# Share of As replaced by Sb needed to reach a target volume per atom in AlAs (NiAs type)

For AlAs (NiAs type), the question is which share of As replaced by Sb gives a volume per atom of 20.043 Å³, within 0.300 Å³. Calculations with MACE-MPA-0, run in MACE, are used to answer it. For this question, results exist at 0, 33.3, 66.7, 83.3 and 100 % only.

We begin at 100 %, where the calculation gives 23.676 Å³. The search began at one boundary of the settings, where the value proved too high. Moving to the only side left, it tries 66.7 % and finds 21.720 Å³. A straight line through the last two runs reaches the target at about 38 %. The nearest available setting is 33.3 %, which gives 20.015 Å³. That result is close enough to the target of 20.043 Å³, and no further runs are needed.

The following table gathers the runs from the text above, kept in the order in which they were done.

```
share replaced (%)  volume per atom (Å³)
100                               23.676
66.7                              21.720
33.3                              20.015
```